**Finding a suitable volume per atom among crystals of space group Amm2**

Among 9 crystals of space group Amm2, we search for one whose volume per atom equals 33.928 Å³ to within 0.600 Å³. Each candidate is calculated in turn with r2SCAN in VASP 6.6.1.

The table below lists the mean atomic mass of each candidate, which is already known.

| candidate | mean atomic mass (u) |
|---|---|
| Mn2SeSO8 | 29.07 |
| AlIn3Sb4 | 107.31 |
| ZnCdSi4O10 | 28.13 |
| ZrSnPb2O6 | 72.03 |
| ZrSi3Ge2C2 | 43.10 |
| BaSr3Zr2O8 | 50.76 |
| WMoO5 | 51.40 |
| Al8Sb6AsP | 65.77 |
| MgCd3Se4 | 84.68 |

Within crystals of space group Amm2, earlier results link a higher mean atomic mass to a larger volume per atom in most cases, which offers a guide for the search. We begin with MgCd3Se4, for which the calculation gives 28.253 Å³. That falls short of the target, which points to a higher mean atomic mass. The next candidate is AlIn3Sb4 (107.31 u), and it yields 33.683 Å³. Since this result falls within the tolerance, this is the crystal that was sought, found after two runs.